# Finding the strain along [100] under uniaxial stress at which In2Ag9Au (Cmmm) reaches a target volume per atom

To find the strain along [100] under uniaxial stress that brings the volume per atom of In2Ag9Au (Cmmm) to 17.362 Å³ (tolerance 0.010 Å³), we ran a series of PBEsol calculations in GPAW 26.7.0. Within this study, runs can be made at -1.6, -0.8, 0, +0.8 and +1.6 % and at no other setting.

The first run, at +0.8 %, gives 17.438 Å³. At this stage the result was too high. It is known that stretching a crystal usually gives it more volume, so -0.8 % was chosen next, giving 17.343 Å³.

Between -0.8 % and +0.8 % the result crosses the target. At 0 %, the next run gives 17.394 Å³. The search ended without a match. Although the target of 17.362 Å³ falls between the results for -0.8 % and 0 %, which are adjacent settings, both lie outside the tolerance. Of the two, -0.8 % comes closest (17.343 Å³). A straight line between them reaches the target at roughly -0.50 %.